## Tuning the density of Ga5As3N2 (Imm2) by pressure

Problem: find the pressure at which the density of Ga5As3N2 (Imm2) reaches 6.11 g/cm³ within 0.03 g/cm³. The density is calculated with PBEsol in VASP. The set of permitted settings is restricted to 0, 3, 6 and 12 GPa.

The first run, at 0 GPa, gives 5.73 g/cm³.

The current result is too low, and pressure raises the density. The search therefore moves to 6 GPa. Result: 6.10 g/cm³.

The deviation from 6.11 g/cm³ is within the tolerance. The search is complete after two runs.